Picking a crystal by formation energy from among crystals that contain indium

Among 8 crystals that contain indium, we are looking for one with a formation energy of -0.7712 eV/atom, within 0.0500 eV/atom. We compute the formation energy for one crystal after another, using r2SCAN in GPAW 26.7.0.

For every candidate we already know the mean atomic mass, listed below.

| candidate | structure | mean atomic mass (u) |
|---|---|---|
| ScInN2 | Cm | 47 |
| AlInCd2O5 | P6_3/mmc | 50 |
| Al3InAsN3 | Pm | 39 |
| Ga5InAs3P3 | P3m1 | 65 |
| YSc2InN4 | Cmmm | 44 |
| InCuTe2 | P3m1 | 108 |
| In4SbAsP2 | P-4m2 | 90 |
| AlIn5N6 | P2/m | 57 |

For crystals that contain indium, earlier results suggest that a higher mean atomic mass mostly goes with a higher formation energy. That tells us which candidate to try.

1. First up is AlIn5N6, with a formation energy of -0.0774 eV/atom.
2. Too high. Al3InAsN3, whose mean atomic mass is 39 u, is lower in mean atomic mass and gives -0.7954 eV/atom.

That settles it: this is the crystal we were looking for, found after two runs.